This search determines the biaxial strain in the (001) plane that brings the volume per atom of InP (zinc blende) to 26.51 Å³, within 0.02 Å³. Calculations use GFN1-xTB and are performed in tblite 0.8.0. Runs are available only at the following settings: -0.75, 0, +0.75 and +1.5 %.

At 0 %, the calculated value is 26.66 Å³.
The current result is too high. It is known that stretching a crystal usually gives it more volume. Accordingly, -0.75 % is chosen next. Result: 26.51 Å³.
The tolerance is met. No further runs are made.